The task is to find, among 8 crystals of space group Immm, a crystal whose maximum atomic spin moment is 1.677 μB to within 0.080 μB. I run PBEsol calculations in FLEUR for one candidate after another. The crystal structures used here had already been relaxed with PBE.

I start from the density of states near the Fermi level of each candidate, known from earlier calculations:

```
candidate	DOS within 0.2 eV of the Fermi level (states/eV per atom)
Co4Pd	1.1
Ni4Pd	1.7
Mn2Pt	1.0
Ni2Pd	1.7
Ni2Pt	1.5
Mn2Ru3	1.2
Mn2Fe3	1.8
MnFeCo2	1.1
```

For crystals of space group Immm, earlier results suggest that the maximum atomic spin moment is mostly smaller where the density of states near the Fermi level is higher. I let this guide the search. I begin the search with Ni4Pd and obtain a maximum atomic spin moment of 0.734 μB. The value falls short of the target, so I move to Mn2Ru3, whose density of states near the Fermi level of 1.2 states/eV per atom is lower. The calculation gives 1.704 μB. This is the crystal I was looking for, so the search ends here.